At what pressure does Al6CuRu2 (C2/m) reach a lattice parameter a of 8.8675 Å, to within 0.0060 Å? I run PET-OMAD-S calculations in UPET to answer that. I can run the calculations at 0, 2.5, 5 and 10 GPa and at no other settings.

My first run is at 0 GPa. It gives 8.9007 Å. So far the value comes out too high. I choose 2.5 GPa next because pressure usually shortens the lattice parameters, and it gives 8.8687 Å. That result is close enough to 8.8675 Å, and the search ends after two runs.